We searched for the strain along [001] under uniaxial stress that brought the density of HfC (rock salt) to 12.49 g/cm³, to within 0.01 g/cm³, using PBE+SOC calculations in VASP 6.6.1. Only a fixed set of settings was available for the simulations: 0, +0.5, +1 and +1.5 %.

Starting at 0 %, the calculation returned 12.62 g/cm³. The value so far was too high. Since stretching a crystal usually lowers its density, the next run used +0.5 %, which gave 12.58 g/cm³. According to a linear estimate from the last two points, the target lay at about +1.63 %. The run at +1.5 %, the nearest setting, gave 12.49 g/cm³. This result fell within the tolerance, so no further runs were needed. In all, the search took three runs.

All of these runs are collected in the following table, in the order they were carried out.

| strain (%) | density (g/cm³) |
|---|---|
| 0 | 12.62 |
| 0.5 | 12.58 |
| 1.5 | 12.49 |